Using PBE in Quantum ESPRESSO 7.5, we calculate the band gap of 12 films that contain chlorine one at a time until we find one that reaches 4.17 eV within 0.10 eV. Before starting, we list the mean nearest-neighbour distance of each candidate, which is known from earlier calculations.

| candidate | crystal structure | film | mean nearest-neighbour distance (Å) |
|---|---|---|---|
| CsK3Cl4(11-20) | R-3m | 9.2 Å | 3.1204 |
| GaAgSbCl(11-20) | R3m | 8.7 Å | 2.5048 |
| Li4AgCl5(100) | I4/mmm | 5.6 Å | 2.5317 |
| KCl(110) | CsCl type | 8.1 Å | 3.2824 |
| BaCSNCl(010) | P2_1/m | 7.0 Å | 1.9784 |
| CuBiSCl2(100) | Cmcm | 4.0 Å | 2.4677 |
| YClO(100) | P4/nmm | 5.9 Å | 2.3491 |
| Cs6IClO2(11-20) | P-6m2 | 12.2 Å | 3.0008 |
| Ca3Cu2Cl2O4(101) | I4/mmm | 7.6 Å | 2.2077 |
| CsCl(110) | rock salt | 12.5 Å | 3.4387 |
| CuCl(10-10) | wurtzite | 16.6 Å | 2.2917 |
| LaCl3(10-10) | P6_3/m | 13.2 Å | 2.9358 |

Among films that contain chlorine, a larger mean nearest-neighbour distance has mostly gone together with a larger band gap in earlier results. We use this trend to decide which candidate to try next. The first candidate is Ca3Cu2Cl2O4(101), and the calculation gives a band gap of 0.00 eV. To raise the result, a candidate with a larger mean nearest-neighbour distance is selected: CsCl(110) (3.4387 Å), giving 4.12 eV. That falls within the tolerance, so the search ends here with this crystal after two runs.